# The biaxial strain in the (0001) plane at which Si5Ge6Sn (P3m1) attains a prescribed mean nearest-neighbour distance

Calculations with PBEsol in the unnamed plane-wave code are used to find the biaxial strain in the (0001) plane at which the mean nearest-neighbour distance of Si5Ge6Sn (P3m1) matches 2.4309 Å, with a tolerance of 0.0030 Å. Runs were possible at -3, -1.5, 0, +1.5 and +3 % only, and the discussion below is confined to these settings.

As a starting point, the calculation at 0 % gives 2.4168 Å. At +3 %, the calculation gives 2.4406 Å. This setting was selected because the preceding value was too low and because stretching a crystal usually moves its atoms apart.

The straight line defined by the last two results crosses the target at roughly +1.8 %. The run at +1.5 %, the nearest setting, gives 2.4300 Å. The result agrees with the target of 2.4309 Å to within the tolerance, so no further runs are required.